We search 10 films with (101) faces that contain ruthenium for one with a work function of 3.33 eV (to within 0.02 eV), calculating candidates one by one with r2SCAN in the unnamed code. Earlier calculations provide the following mean nearest-neighbour distances for the candidates.

| candidate | crystal structure | film | mean nearest-neighbour distance (Å) |
|---|---|---|---|
| Nb8Ru(101) | I4/mmm | 9.2 Å | 2.654 |
| Ti5Ru4W(101) | P4/mmm | 9.0 Å | 2.548 |
| Ti4AlRu5(101) | P4/mmm | 11.9 Å | 2.519 |
| Zr2Nb6Ru(101) | – | 9 Å, Zr at the surface | 2.724 |
| Ta2Nb6Ru(101) | – | 9 Å, Ta at the surface | 2.656 |
| Hf2Nb6Ru(101) | – | 9 Å, Hf at the surface | 2.724 |
| Sc3AuRu2(101) | P4/mmm | 12.3 Å | 2.680 |
| Al3CuRu2(101) | P4/mmm | 11.4 Å | 2.497 |
| NiRuSi4(101) | P4/mmm | 6.4 Å | 2.303 |
| Al5CoRu4(101) | P4/mmm | 11.6 Å | 2.496 |

Among films with (101) faces that contain ruthenium, a larger mean nearest-neighbour distance has mostly gone with a smaller work function in earlier results. We use this to pick candidates. Our first calculation, for Al3CuRu2(101), yields 3.90 eV. To bring the value down, the search moves to a larger mean nearest-neighbour distance and takes Ta2Nb6Ru(101) (2.656 Å), which gives 3.79 eV. The result is above the target. Next is Zr2Nb6Ru(101), with a larger mean nearest-neighbour distance of 2.724 Å, giving 3.27 eV. The result is below the target. Next is Sc3AuRu2(101), with a smaller mean nearest-neighbour distance of 2.680 Å, giving 3.32 eV. This is the crystal we were after, which completes the search.